We look for the pressure at which the volume per atom of SrZrAl2O6 (Imm2) reaches 10.475 Å³ within 0.020 Å³, and answer this with CHGNet 0.3.0 calculations in the chgnet package. Calculations are possible at 0, 1.5, 3 and 6 GPa and at no intermediate or further settings.

At 0 GPa, the first run yields 10.661 Å³. The value so far is too high. Since pressure lowers the volume per atom, the next run moves to 3 GPa, which gives 10.483 Å³. With this value inside the tolerance, no further run is needed.